Determination of the biaxial strain in the (001) plane at which LaS (rock salt) attains a specified mean nearest-neighbour distance

The aim is to find the biaxial strain in the (001) plane at which LaS (rock salt) has a mean nearest-neighbour distance of 2.8956 Å, to within 0.0008 Å. Calculations were performed with PBE+D3(BJ) using Quantum ESPRESSO. Calculations are available only at the following settings: 0, +1, +2 and +3 %.

The first run, at 0 %, gives 2.9066 Å. The search began at the end of the range of settings. That result exceeded the target, which leaves settings in only one direction. Accordingly, +2 % followed, with a result of 2.8958 Å. The search therefore ends, having required two runs in total.